Finding the pressure at which Ti (P6/mmm) reaches a target Drude plasma energy

The question: at which pressure does the Drude plasma energy of Ti (P6/mmm) reach 3.008 eV, within 0.040 eV? We answer it with r2SCAN calculations in the unnamed code. Only 0, 4, 8 and 12 GPa can be used as settings.

At 0 GPa, the first run gives 2.730 eV. As the first run was made at an end of the range and fell short, there is just one direction left to explore. Trying 8 GPa gives 3.264 eV. From the last two runs, a linear estimate gives about 4.2 GPa. The closest setting we can use is 4 GPa. This gives 2.998 eV. That is close enough to 3.008 eV. We stop here.